Task: among 16 crystals that contain magnesium, find one with an elastic constant C33 of 226 GPa ± 9 GPa. Candidates are calculated one by one with PBE in the unnamed plane-wave code. Earlier calculations give the formation energy of all candidates. They are collected in the following table.

```json
[
  {"candidate": "CaMgTi2P4", "structure": "P4/mmm", "formation energy (eV/atom)": -0.7473},
  {"candidate": "MgZnSiGeO6", "structure": "R3", "formation energy (eV/atom)": -2.1023},
  {"candidate": "MgZn2CdTe4", "structure": "P-4m2", "formation energy (eV/atom)": -0.5534},
  {"candidate": "MgTiGeSnO6", "structure": "R3", "formation energy (eV/atom)": -2.0721},
  {"candidate": "MgZnSe2", "structure": "P3m1", "formation energy (eV/atom)": -0.9668},
  {"candidate": "LaMgBiSb", "structure": "P4/nmm", "formation energy (eV/atom)": -0.7053},
  {"candidate": "MgZn3O4", "structure": "R-3m", "formation energy (eV/atom)": -1.6235},
  {"candidate": "MgHfO3", "structure": "P4/mbm", "formation energy (eV/atom)": -2.7975},
  {"candidate": "Mg3ZnIn2", "structure": "P-62m", "formation energy (eV/atom)": -0.0370},
  {"candidate": "MgZnSe2", "structure": "R3m", "formation energy (eV/atom)": -0.9672},
  {"candidate": "Mg6Zn2BN", "structure": "P4/mmm", "formation energy (eV/atom)": -0.0174},
  {"candidate": "Mg2HfSiO6", "structure": "R3", "formation energy (eV/atom)": -2.8507},
  {"candidate": "MgTiO3", "structure": "R-3", "formation energy (eV/atom)": -2.9526},
  {"candidate": "MgPb", "structure": "R-3m", "formation energy (eV/atom)": -0.0590},
  {"candidate": "LiMgP", "structure": "P-62m", "formation energy (eV/atom)": -0.7127},
  {"candidate": "CaMgZr2P4", "structure": "P4/mmm", "formation energy (eV/atom)": -1.0188}
]
```

Earlier results for crystals that contain magnesium show that those with a higher formation energy mostly have a lower elastic constant C33. This trend, which holds for crystals that contain magnesium, was used to guide the choice. MgHfO3 is calculated first: 456 GPa. The value exceeds the target. A higher formation energy is chosen, that of LaMgBiSb (-0.7053 eV/atom), giving 70 GPa. From a straight line through the latest two points, a formation energy of about -1.5509 eV/atom is expected. MgZn3O4 (-1.6235 eV/atom) is calculated next: 288 GPa. The target corresponds, by a straight line through the two latest results, to a formation energy of about -1.3624 eV/atom. CaMgZr2P4 is closest at -1.0188 eV/atom. It gives 224 GPa. This crystal is the one sought, and the search ends here.